Finding the biaxial strain in the (0001) plane that gives Ga4C3 (R-3m) the wanted in-plane stress

To find out which biaxial strain in the (0001) plane brought the in-plane stress of Ga4C3 (R-3m) to 3.05 GPa (within 0.70 GPa), I did a series of calculations in the unnamed plane-wave code with r2SCAN. Runs were possible at -1.6, -0.8, +0.8 and +1.6 % and at no other settings.

The starting point was +1.6 %, and the run there gave 6.18 GPa. Since more stretching needs more tensile stress and the current value was too high, the next run went to -0.8 %. That run gave -3.49 GPa. From a linear estimate based on the last two runs, the target lay at about +0.82 %. I used +0.8 %, the nearest setting available, and got 3.21 GPa. The result was within the tolerance, which ended the search after three runs.